At which pressure does the band gap of LaScO3 (P3m1) reach 3.55 eV, within 0.01 eV? This is determined by calculations with LDA in PySCF. The geometries were taken from an earlier relaxation with PBEsol. No settings other than 0, 3, 6 and 12 GPa were considered in the calculations.

The value obtained in the first run, at 0 GPa, is 3.46 eV. A value that was too low was obtained in the first run, which used one of the two extreme settings. The remaining candidates all lay on one side, and 3 GPa was taken next. The result was 3.51 eV. A linear estimate through the last two results gives about 5.4 GPa. The closest available setting, 6 GPa, is used next and yields 3.55 eV. The deviation from the target is within the tolerance. The search was therefore closed.